Search log for Ca3In (Fm-3m): which biaxial strain in the (111) plane gives a density of 2.946 g/cm³, with a tolerance of 0.008 g/cm³? Each point is an r2SCAN calculation in the unnamed code. Of all possible settings, only -0.75, 0, +0.75 and +1.5 % can be used in a run.

A first run is made at 0 % and gives 3.006 g/cm³. Because stretching a crystal usually lowers its density, a value that is too high means stepping toward +0.75 %. Result: 2.968 g/cm³. Drawing a straight line through the two latest results puts the target at about +1.18 %, so +1.5 % is used as the nearest available setting. Result: 2.930 g/cm³. No setting meets the tolerance. +0.75 % and +1.5 % are neighbours and bracket 2.946 g/cm³, yet both miss. The nearer one is +1.5 %, with 2.930 g/cm³. Linear interpolation puts the target at roughly +1.18 %.